**Finding the biaxial strain in the (001) plane that gives BaBiClO2 (Cmcm) a desired density**

Suppose we need the density of BaBiClO2 (Cmcm) to be 6.52 g/cm³, within 0.02 g/cm³. Calculations with LDA in the unnamed plane-wave code tell us which biaxial strain in the (001) plane achieves this. Calculations are available only at the following settings: -2, -1, 0, +1 and +2 %.

At -2 %, the first run gives 6.94 g/cm³. With the result too high, we can rely on a simple physical fact: stretching a crystal usually lowers its density. The setting that this suggests next is -1 %, and it gives 6.83 g/cm³.

The last two runs, joined by a straight line, suggest about +1.8 %. We therefore try +2 %, the nearest available setting, which gives 6.52 g/cm³. This is within the tolerance, so the search ends here after three runs.